**Locating the pressure at which NbAlAs2Cl2 (P2/m) reached the desired density**

In this section, the pressure was sought at which the density of NbAlAs2Cl2 (P2/m) reached 5.3 g/cm³ to within 0.1 g/cm³. The runs were made with r2SCAN+D3(BJ) in VASP. Only the settings 0, 2, 4 and 8 GPa were open to calculation.

The search began at 0 GPa, where the value came out at 4.5 g/cm³.

So far the result had been too low. It is known that pressure raises the density. The search therefore moved to 2 GPa, and this gave 4.8 g/cm³.

A linear estimate from the last two runs placed the target near 5.3 GPa. The run was made at the nearest available setting, 4 GPa, and gave 5.0 g/cm³.

A straight line through the last two runs reached the target at about 7.0 GPa. The nearest available setting was 8 GPa, which gave 5.3 g/cm³.

With this value inside the tolerance, the search was complete after four runs.

The entries in the table below follow the sequence in which the calculations were performed.

```
pressure (GPa),density (g/cm³)
0,4.5
2,4.8
4,5.0
8,5.3
```